## Finding the strain along a shortest lattice vector under uniaxial stress that gives GeSe (single layer) a chosen ionisation energy

What strain along a shortest lattice vector under uniaxial stress gives GeSe (single layer) an ionisation energy of 4.393 eV, within 0.008 eV? WC calculations in PySCF 2.15.1 provide the answer. These calculations use structures previously relaxed with PBEsol. Calculations are available only at 0, +0.8, +1.6 and +2.4 %.

A first run at 0 % yields 4.265 eV. Too low at the end of the range: the first run leaves only one side to search. Running +1.6 % next gives 4.398 eV. This is within the tolerance, so the search ends after two runs. Interpolating between the runs gives about +1.540 % for exactly 4.393 eV.